**Screening crystals that contain tantalum by their maximum zone-centre phonon frequency without LO shift**

Here is our question. Which of 15 crystals that contain tantalum has a maximum zone-centre phonon frequency without LO shift of 811.8 cm⁻¹, within 20.0 cm⁻¹? We calculate the maximum zone-centre phonon frequency without LO shift for one candidate at a time, using SevenNet-l3i5 in SevenNet 0.13.0.

Each candidate has a known mean atomic mass. The following table lists them.

| candidate | structure | mean atomic mass (u) |
|---|---|---|
| Ca2TaGaO6 | I4/m | 43 |
| HfTiTaN3 | P3m1 | 75 |
| Ta2NbTl3B2O12 | Amm2 | 64 |
| TiTaC | P3m1 | 80 |
| ScTaPb2O6 | Amm2 | 74 |
| Na2TaBr6 | Fm-3m | 78 |
| HfTa3O8 | Immm | 71 |
| TaSn2BiO6 | Fm-3m | 72 |
| Ba2TiTaO6 | P4/mmm | 60 |
| Ta8Ag2O21 | C2/m | 64 |
| TiTaSi2Ge2 | F222 | 72 |
| Ti3Ta3Al2C4 | P3m1 | 66 |
| TaNb2P3 | Amm2 | 77 |
| Ta3NbC4 | Pm-3m | 85 |
| TaSi2 | I4/mmm | 79 |

We can use earlier results for crystals that contain tantalum. In these, a higher mean atomic mass usually comes with a lower maximum zone-centre phonon frequency without LO shift. So the mean atomic mass helps us choose. The search starts at TaNb2P3. There the maximum zone-centre phonon frequency without LO shift is 369.0 cm⁻¹. The result is below what we want. We turn to Ba2TiTaO6, which has a lower mean atomic mass of 60 u. Its calculation gives 552.2 cm⁻¹. This falls short of the target. Next we look for a lower mean atomic mass. We take Ca2TaGaO6, whose mean atomic mass is 43 u. It yields 818.0 cm⁻¹. That is a match. The crystal meets the target of 811.8 cm⁻¹, and the search ends after three runs.